For Mg3As2 (Pn-3m), the question is which share of As replaced by Sb yields a volume per atom of 25.9 Å³, within 0.3 Å³. The answer is sought through PBEsol calculations performed with VASP 6.6.1. Only the settings 0, 25, 50, 75 and 100 % are accessible to the calculations.

At 0 %, the initial calculation yields 23.4 Å³.

An extreme setting was used for the first run, and the resulting value fell short of the target. The remaining settings all lie on one side of it. Of these, 50 % came next and gave 25.9 Å³. The value is sufficiently close to the target of 25.9 Å³, and the search is complete after two runs.